The pressure at which the density of H4CN2O (P2_12_12) reaches 1.611 g/cm³, within 0.009 g/cm³, was determined from rVV10 calculations performed with the unnamed plane-wave code. The available settings are restricted to 0, 0.5, 1 and 2 GPa.

A first run at 0 GPa gave 1.487 g/cm³.

The value obtained so far was too low. Since pressure raises the density, the search moved to 1 GPa, which gave 1.607 g/cm³.

With this value, the target is reproduced within the tolerance, and the search was terminated.